### Dependence of the density of LaGdO3 (P3m1) on the biaxial strain in the (0001) plane

The question here is which biaxial strain in the (0001) plane gives LaGdO3 (P3m1) a density of 7.286 g/cm³, within 0.010 g/cm³. It is answered by a series of PBE calculations in VASP. Calculations are available only at the settings -2, -1, 0, +1 and +2 %.

A first calculation at 0 % gives a value of 7.349 g/cm³. The value so far is too high. Since stretching a crystal usually lowers its density, the next run used +2 %, which gave 7.229 g/cm³. A straight line through the last two runs reaches the target at about +1.1 %. The nearest available setting is +1 %, which gives 7.288 g/cm³. This meets the target of 7.286 g/cm³ within the tolerance, and the search concludes after three runs.

The complete sequence of runs is shown in the table that follows, from first to last.

| strain (%) | density (g/cm³) |
|---|---|
| 0 | 7.349 |
| 2 | 7.229 |
| 1 | 7.288 |